### Finding the share of Ni replaced by Pd that gives Ni3C (R-3c) the mean nearest-neighbour distance I want

The question is at which share of Ni replaced by Pd the mean nearest-neighbour distance of Ni3C (R-3c) reaches 1.8765 Å, within 0.0080 Å, and PBEsol calculations in the unnamed code are used to find it. We can run the calculation at 0, 16.7, 50, 83.3 and 100 % and at no other setting.

Starting at 50 %, the calculation yields 1.9298 Å. That is higher than wanted. To find out in which direction to move, a second run was done at 83.3 %, with the result 1.9773 Å. Following a linear estimate based on the last two runs, the target lies near 13 %. The nearest available choice, 16.7 %, gives 1.8819 Å. The result is within the tolerance, which ends the search after three runs.